Search for the biaxial strain in the (0001) plane that gives TaN (WC type) the wanted maximum zone-centre phonon frequency without LO shift

At which biaxial strain in the (0001) plane does the maximum zone-centre phonon frequency without LO shift of TaN (WC type) reach 551 cm⁻¹, within 3 cm⁻¹? This was determined with PBE calculations in SIESTA. Only the settings -2.4, -1.2, 0, +1.2 and +2.4 % were accessible in the calculations.

The first run, at 0 %, gives 539 cm⁻¹. A second run at -1.2 % is needed, since the first value lies below the target and says nothing about the direction. It returns 543 cm⁻¹.

The linear estimate based on the last two runs is about -3.6 %. Running at the nearest available setting, -2.4 %, yields 552 cm⁻¹. This lies within the tolerance, so the search ends here.